## Finding the share of Si replaced by Zr that gives SiS2 (CdI2 type) a chosen lattice parameter a

The task is to find the share of Si replaced by Zr that brings the lattice parameter a of SiS2 (CdI2 type) to 3.593 Å, within 0.020 Å. Each run is an r2SCAN+D3(BJ) calculation in the unnamed code. Only the settings 0, 25, 50, 75 and 100 % are open to us.

At 100 %, the first run yields 3.671 Å. The search starts at the edge of the range of settings. That first value is already too high. So every remaining candidate lies on one side. Next comes 50 %. The result is 3.489 Å. The last two runs define a straight line. That line hits the target at roughly 79 %. The run at 75 %, the nearest setting, gives 3.601 Å. The target was 3.593 Å. This result lies within the tolerance, so we stop after three runs.